Which biaxial strain in the (001) plane brings the band gap of PtS (P4_2/mmc) to its target value

Our aim was to locate the biaxial strain in the (001) plane at which PtS (P4_2/mmc) has a band gap of 1.19 eV, allowing a deviation of 0.01 eV, and we did this through a series of G0W0@PBE calculations in VASP 6.6.1. Before these calculations, the crystal structures had been relaxed with PBEsol. Only the settings -0.75, 0, +0.75 and +1.5 % were available for runs, and no values between them have been computed.

The search opened with a run at 0 %, which gave 1.25 eV.

The result lay too high. To learn which way to move, we ran a second calculation at +1.5 %, giving 1.32 eV.

Following a straight line through the previous two results, we expected to meet the target at about -1.29 %. The closest available setting, -0.75 %, gave 1.19 eV.

This lies within the tolerance, so the search ended here after three runs.

To close this part of the report, the table below sets out each run in the order in which it was made.

| strain (%) | band gap (eV) |
|---|---|
| 0 | 1.25 |
| 1.5 | 1.32 |
| -0.75 | 1.19 |